Here the target is a mean nearest-neighbour distance of 2.0726 Å for TiWN (P3m1), within 0.0010 Å, and the quantity we vary is the strain along [0001] under uniaxial stress. Calculations are done with PET-OMAD-S in UPET. Keep in mind that calculations are available only at -3, -1.5, 0, +1.5 and +3 %, so the answer has to be one of these settings.

Starting at 0 %, we find 2.0828 Å. So far the result is too high. Recall that stretching a crystal usually moves its atoms apart. Following that, we try -1.5 % next and obtain 2.0776 Å. The linear estimate through the last two runs is about -2.9 %. At -3 %, the nearest setting available, the result is 2.0728 Å. That is within the tolerance, which ends the search after three runs.

To close, the table shows all runs in the order in which they were made.

```json
[
  {"strain (%)": 0, "mean nearest-neighbour distance (Å)": 2.0828},
  {"strain (%)": -1.5, "mean nearest-neighbour distance (Å)": 2.0776},
  {"strain (%)": -3, "mean nearest-neighbour distance (Å)": 2.0728}
]
```